A search is made among 15 crystals that contain manganese for a volume per atom of 12.7 Å³, within 0.5 Å³. One candidate at a time is calculated, with SevenNet-0 in SevenNet. Listed below is the mean atomic mass of each candidate, known beforehand.

```
candidate   structure  mean atomic mass (u)
Mn5Al2           R-3m                 46.95
MnFe2Ge       Heusler                 59.81
HfMnIn2Si2      P-3m1                 86.54
BaMnCoGe2        Fdd2                 79.29
Mg2MnB6          C2/m                 18.71
MnCo2Ni          Pmm2                 57.87
Mn3CdGe2       P6/mmm                 70.41
Mg3MnZn2O6       P3m1                 29.55
Mn2CuO3        I4/mmm                 36.90
TaMnAlPt        F-43m                114.49
TiMnCo2       Heusler                 55.17
MnCo2Ge       Heusler                 61.36
MnTe             R-3m                 91.27
MnCdSe2          P3m1                 81.32
MnCd2Rh       Heusler                 95.67
```

The choice was guided by earlier results for crystals that contain manganese: where the mean atomic mass is higher, the volume per atom is mostly larger as well. The first candidate is Mg2MnB6, with a volume per atom of 8.4 Å³. The value lies below the target. A higher mean atomic mass is therefore sought, and Mn2CuO3, at 36.90 u, gives 10.6 Å³. The last two results, joined by a straight line, point to a mean atomic mass of about 54.26 u. Nearest among those left is TiMnCo2 (55.17 u), which gives 12.5 Å³. This crystal meets the target. The search was completed in three runs.